**Adjustment of share of Sn replaced by Nb to reach a target lattice parameter a in VSn3O8 (Immm)**

To establish the share of Sn replaced by Nb that gives VSn3O8 (Immm) a lattice parameter a of 6.3531 Å, within 0.0050 Å, a series of SevenNet-0 calculations is run in SevenNet 0.13.0. Calculations are available only at 0, 33.3, 66.7 and 100 %.

Starting at 0 %, the calculation gives 6.3896 Å. A value that is too high at the very edge of the range leaves only one direction open. Accordingly, 66.7 % is tried next, with a result of 6.3553 Å. The value is thus close enough to the target of 6.3531 Å, and the search concludes.